# Matching a wanted minimum optical phonon frequency within crystals of space group Pc

Task: among 9 crystals of space group Pc, find one whose minimum optical phonon frequency is 64.96 cm⁻¹, within 2.00 cm⁻¹. Candidates are computed one after another. We use MACE-MPA-0 in MACE. Earlier calculations give the bulk modulus of each candidate. The table lists these values.

| candidate | bulk modulus (GPa) |
|---|---|
| Li2MgSnS4 | 34.1 |
| Na2BeSiO4 | 89.0 |
| HfVS4 | 48.9 |
| Zn2SiGeP4 | 81.0 |
| Cd2SiSnN4 | 132.7 |
| Zn2SiGeSb4 | 48.8 |
| ZrGeO4 | 166.8 |
| Zn2SiGeAs4 | 69.5 |
| Zn2SiGeN4 | 180.2 |

Earlier results for crystals of space group Pc show a pattern. Those with a higher bulk modulus mostly have a higher minimum optical phonon frequency. This guides the choice. First candidate: ZrGeO4, with a minimum optical phonon frequency of 89.05 cm⁻¹. Too high. The next candidate needs a lower bulk modulus. We take Cd2SiSnN4, at 132.7 GPa. The result is 77.37 cm⁻¹. Draw a straight line through the last two points. It meets the target near a bulk modulus of 96.5 GPa. Na2BeSiO4 is closest, at 89.0 GPa, and yields 121.09 cm⁻¹. This result of Na2BeSiO4 runs against the guide. So the bulk modulus is not the only thing that counts. We go on with the search. Since the result is too high, I chose a crystal with a lower bulk modulus next, namely Li2MgSnS4 (34.1 GPa), and it gives 63.13 cm⁻¹. This crystal meets the target of 64.96 cm⁻¹. The search stops here.